The question here is which of 11 crystals that contain selenium has a band gap of 1.027 eV, within 0.060 eV. We calculate the band gap for one candidate at a time, using PBEsol+D3(BJ) in GPAW.

The candidates and their formation energy, as known from earlier calculations, are these:

\begin{tabular}{lr}
\hline
candidate & formation energy (eV/atom) \\
\hline
Cd3SnTeSe3 (P3m1) & -0.3111 \\
MgCdSe2 (P-6m2) & -0.7726 \\
Zn2SeS (P3m1) & -0.7281 \\
Cd3HgTeSe3 (P3m1) & -0.3532 \\
Hg4TeSe3 (P-43m) & -0.1340 \\
BeCd3TeSe3 (P3m1) & -0.4273 \\
AlHgAsSe (R3m) & -0.2874 \\
GaSe (P6\_3mc) & -0.5225 \\
ZnAlAsSe (R3m) & -0.4815 \\
Zn3BeSe4 (P3m1) & -0.6120 \\
Ga4TeSeS2 (P3m1) & -0.5199 \\
\hline
\end{tabular}

In crystals that contain selenium, as earlier results show, the band gap mostly decreases as the formation energy becomes higher. This served as our guide in the search. First we calculate ZnAlAsSe and obtain 1.450 eV. To bring the value down, we take Cd3SnTeSe3, which has a higher formation energy (-0.3111 eV/atom). This gives 0.563 eV. The next candidate is chosen with a straight line through the last two results, which meets the target at a formation energy of about -0.4002 eV/atom. This is closest to BeCd3TeSe3 (-0.4273 eV/atom), which gives 0.864 eV. It is worth recording how this search ended. The runs completed so far, read alongside the search rule, indicate that the crystal we are looking for should have a formation energy between -0.4815 eV/atom and -0.4273 eV/atom. None of the remaining candidates lies in that window, so the search closes without a result. Of the crystals computed, BeCd3TeSe3 came closest, with 0.864 eV.